# Finding the pressure that gives ZnO (zinc blende) a target mean nearest-neighbour distance

The aim of this search is to find the pressure at which the mean nearest-neighbour distance of ZnO (zinc blende) reaches 1.940 Å, within 0.002 Å. Each run is a rigid-ion Morse calculation in LAMMPS. The set of settings for which runs can be carried out is fixed to 0, 3, 6, 9 and 12 GPa.

At 0 GPa, the first calculation gives 1.964 Å.

The current result is too high. Since pressure usually brings the atoms closer together, the next setting is chosen on the side that corrects this, which is 6 GPa. It gives 1.940 Å. This result is within the tolerance, so the search ends here.